At which share of Ga replaced by In does the density of GaAlSb2 (P-4m2) reach 4.819 g/cm³, to within 0.007 g/cm³? Calculations with PBE in VASP 6.6.1 can answer that. The search is confined to 0, 33.3, 66.7 and 100 %, as these are the only settings at which runs can be made.

The first run, at 33.3 %, gives 4.744 g/cm³. That is too low, and one run does not show which way to go, so a second run is made at 66.7 %. It gives 4.788 g/cm³. A linear estimate puts the target at about 90 %. With 100 % as the closest available setting, the calculation returns 4.824 g/cm³. This lands close enough to the target of 4.819 g/cm³, and the search stops there.